Finding a target bulk modulus among crystals of space group P4/mmm that contain gold

It is to be determined which of 11 crystals of space group P4/mmm that contain gold reaches a bulk modulus of 134 GPa, with a tolerance of 3 GPa. The calculations are run one candidate at a time in MACE, with MACE-MPA-0.

For reference, formation energy is listed below for all candidates, taken from calculations made earlier.

| candidate | formation energy (eV/atom) |
|---|---|
| Mg2NiAu | -0.35 |
| Cs2AuBiI6 | -0.94 |
| KNaAu2 | -0.28 |
| GaAuTeSe | -0.18 |
| Cs2AuAsI6 | -0.86 |
| AgAu | -0.06 |
| Zn2AgAu | -0.14 |
| Cs2AuPI6 | -0.78 |
| Cs2AuSbI6 | -0.91 |
| BaYAu2O5 | -1.61 |
| CuAu | -0.05 |

Earlier results for crystals of space group P4/mmm that contain gold show that those with a higher formation energy mostly have a higher bulk modulus. This was used to guide the choice of candidates.

The first candidate is GaAuTeSe, for which 66 GPa is obtained. The value lies below the target, and a candidate with a higher formation energy is taken: CuAu (-0.05 eV/atom), which gives 132 GPa. Since the result lies within the tolerance of the target, the search among the crystals is ended here, after two runs.